## Finding the strain along a shortest lattice vector under uniaxial stress that gives AlFeP2S6 (single layer) a chosen electron affinity

The task here is to find the strain along a shortest lattice vector under uniaxial stress that brings the electron affinity of AlFeP2S6 (single layer) to 4.30 eV, with a tolerance of 0.01 eV. The answer comes from calculations with PBEsol using VASP 6.6.1. Calculations are available only at the following settings: -2.4, -1.2, 0, +1.2 and +2.4 %.

We start at 0 % and obtain 4.35 eV. This is too high, and a single run does not show which way to go. So a second run is made at +1.2 %. It gives 4.38 eV. If we draw a straight line through the last two results, it meets the target near -2.0 %. We run at -2.4 %, the closest setting available, and obtain 4.26 eV. Taking the last two runs and joining them with a straight line, we expect the target at roughly -1.2 %. The closest available setting, -1.2 %, gives 4.30 eV. The result lies within the tolerance, so no further runs are needed.